Among 9 crystals that contain silver, I'm looking for one whose elastic constant C12 comes to 74 GPa, within 2 GPa. Method: PBE in VASP, one candidate per run. Here is the formation energy for each candidate, taken from earlier calculations.

```
candidate	formation energy (eV/atom)
AlAgTe2 (P-3m1)	-0.1884
Na3Ag2Cl5 (R-3m)	-1.2736
Co2Ag (CdI2 type)	0.2842
Cu3Ag3N2 (P-4m2)	0.5255
Ag2Sn3 (P-3m1)	0.0677
CuAgCl2 (R3m)	-0.4230
AgAuHg2 (Heusler)	0.0912
Cu3AgSO (R3m)	-0.2466
LiAgF2 (P3m1)	-1.9273
```

Earlier results for crystals that contain silver show that those with a higher formation energy mostly have a higher elastic constant C12 as well. That guides which candidate to try.

Starting with AlAgTe2, the calculated elastic constant C12 is 43 GPa. Too low. Going to a higher formation energy, I picked Co2Ag (0.2842 eV/atom), which gives 111 GPa. A straight line through the last two results puts the target at a formation energy of about 0.0271 eV/atom. Among the remaining candidates, Ag2Sn3 comes nearest, at 0.0677 eV/atom. It gives 57 GPa. The last two results, joined by a straight line, point to a formation energy of about 0.1359 eV/atom. Among the candidates left, AgAuHg2 is nearest, with 0.0912 eV/atom, and gives 74 GPa. This result fits, so this crystal is the answer and the search ends.